Searching crystals that contain germanium for a target minimum direct gap

Among 11 crystals that contain germanium, the workflow searches for one with a minimum direct gap of 2.02 eV within 0.20 eV. The minimum direct gap is obtained from mTASK calculations in VASP, one candidate at a time. The calculations start from structures that were relaxed earlier with r2SCAN. For all candidates, the mean atomic mass is available before the search begins. The values are as follows.

<table>
<tr><th>candidate</th><th>mean atomic mass (u)</th></tr>
<tr><td>CdGeAs2 (I-42d)</td><td>83.72</td></tr>
<tr><td>Cu2HgGeS4 (I-42m)</td><td>66.07</td></tr>
<tr><td>Sc2Ge2O7 (C2/m)</td><td>31.56</td></tr>
<tr><td>ZnGeAs2 (I-42d)</td><td>71.96</td></tr>
<tr><td>ZrSi2GeO8 (Pm)</td><td>29.00</td></tr>
<tr><td>TiSi2GeO8 (Pm)</td><td>25.39</td></tr>
<tr><td>Si2GeSnO8 (Pm)</td><td>31.29</td></tr>
<tr><td>BeGeAs2 (I-42d)</td><td>57.87</td></tr>
<tr><td>Si3GeO8 (C2/m)</td><td>23.74</td></tr>
<tr><td>CdGeP2 (P-4m2)</td><td>61.75</td></tr>
<tr><td>HfSi2GeO8 (Pm)</td><td>36.27</td></tr>
</table>

Among crystals that contain germanium, a higher mean atomic mass has mostly gone with a smaller minimum direct gap in earlier results. This trend guides the choice of candidates.

The first crystal to be calculated is ZrSi2GeO8, and the result is 2.88 eV. The last result exceeds the target, so HfSi2GeO8 is calculated next, with a higher mean atomic mass of 36.27 u. It gives 3.52 eV. The value for HfSi2GeO8 went in the wrong direction, despite what the mean atomic mass suggested. The mean atomic mass alone does not fix the result, so the search carries on. Since the value is too high, a candidate with a higher mean atomic mass is chosen next. This is BeGeAs2, whose mean atomic mass is 57.87 u, and its result is 1.92 eV. That meets the target of 2.02 eV within the tolerance, and the search stops after three runs.